At which strain along [1-100] under uniaxial stress does the transverse strain of Hf2AgIrSn2 (R3m) come to −0.48 %, within 0.05 %? This is answered by LDA calculations carried out in VASP 6.6.1. The settings available for runs are limited to -1.6, -0.8, +0.8 and +1.6 %.

A first run is made at +0.8 %, giving −0.23 %.
It is known that a crystal that is stretched in one direction usually shrinks across it. With the current value too high, +1.6 % was therefore chosen next, and −0.46 % was obtained.
This is within the tolerance, and the search ends.